This search looks for the biaxial strain in the (001) plane at which the density of InTe (rock salt) hits 7.08 g/cm³ to within 0.01 g/cm³, using PBEsol as implemented in VASP 6.6.1. Calculations can be done at -3.6, -2.4, -1.2 and 0 %, and at no other setting.

A first calculation at -3.6 % yields 7.18 g/cm³.
The current result is too high. It helps to recall that stretching a crystal usually lowers its density. Following that, we moved to -1.2 %, with a result of 7.00 g/cm³.
From the last two runs, a straight line predicts the target at roughly -2.3 %. The nearest setting on offer is -2.4 %. It yields 7.08 g/cm³.
This is close enough to the target of 7.08 g/cm³, and the search stops after three runs.